Target: minimum direct gap of SrZn2P2 (P-3m1) equal to 1.121 eV within 0.030 eV, varying pressure. Method PBEsol, code VASP. The setting can only take the values 0, 3, 6 and 12 GPa.

At 0 GPa the result is 0.889 eV.

Too low at the extreme setting means the remaining settings are all on one side. The next run uses 3 GPa and returns 0.983 eV.

The last two runs, joined by a straight line, reach the target at roughly 7.4 GPa. At 6 GPa, the nearest possible setting, the result is 1.065 eV.

Right direction, too short. Going further, to 12 GPa, gives 1.200 eV.

The target of 1.121 eV falls between the results for 6 GPa and 12 GPa, which are adjacent settings, and both miss it by more than the tolerance. Best available: 6 GPa, giving 1.065 eV. A straight line between the two reaches the target near 8.5 GPa.

Each run mentioned above is listed below, in the order it was performed.

| pressure (GPa) | minimum direct gap (eV) |
|---|---|
| 0 | 0.889 |
| 3 | 0.983 |
| 6 | 1.065 |
| 12 | 1.200 |